**Matching a target minimum direct gap within crystals of space group P-3m1**

To find which of 13 crystals of space group P-3m1 has a minimum direct gap of 3.662 eV within 0.200 eV, candidates are calculated one at a time with HSE06@PBE in GPAW. The geometries come from an earlier relaxation with r2SCAN. The table below gives the mean atomic mass of every candidate, which is known in advance.

| candidate | mean atomic mass (u) |
|---|---|
| GaAu2BiO4 | 92.08 |
| As2O3 | 39.57 |
| SrCd2As2 | 92.46 |
| MgHfIn2O6 | 52.84 |
| Hf2SnO6 | 63.52 |
| K2AgI3 | 94.46 |
| BaCd2As2 | 102.40 |
| KAgI2 | 100.19 |
| KAgBr2 | 76.69 |
| Y2O3 | 45.16 |
| La2SO2 | 68.38 |
| KAlMo2O8 | 32.16 |
| CaZn2As2 | 64.14 |

For crystals of space group P-3m1, earlier results suggest that the minimum direct gap is mostly smaller where the mean atomic mass is higher. The choice of candidates follows this trend.

First, GaAu2BiO4 is calculated. Its minimum direct gap is 1.776 eV.

The value falls short of the target. Next is La2SO2, which has a lower mean atomic mass (68.38 u), and it gives 4.782 eV.

On a straight line through the two latest results, the target corresponds to a mean atomic mass near 77.21 u. Next is KAgBr2, the closest of those left at 76.69 u. It gives 3.680 eV.

That matches the target of 3.662 eV, and the search stops with this crystal.